I want the share of Ga replaced by Sn at which Ga4AsP3 (Pmm2) has a lattice parameter b of 7.77 Å, to within 0.01 Å. The runs are LDA calculations in VASP. The settings available to me are 0, 6.25, 12.5 and 25 %, and no others.

The first setting I try is 12.5 %. Result: 7.80 Å. Too high. With a single run I cannot tell the direction, so I make a second run at 25 %, which gives 8.03 Å.

The value moved away from the target, so I switch to the other side, 6.25 %, and get 7.75 Å. Neither 6.25 % nor 12.5 % gets within the tolerance of the target, although 7.77 Å lies between their results and no setting lies between them. I record 6.25 % as closest, at 7.75 Å. By linear interpolation, 7.77 Å would be reached at about 8.7 %.

For reference, here are all the runs, in the order I ran them.

```
share replaced (%),b (Å)
12.5,7.80
25,8.03
6.25,7.75
```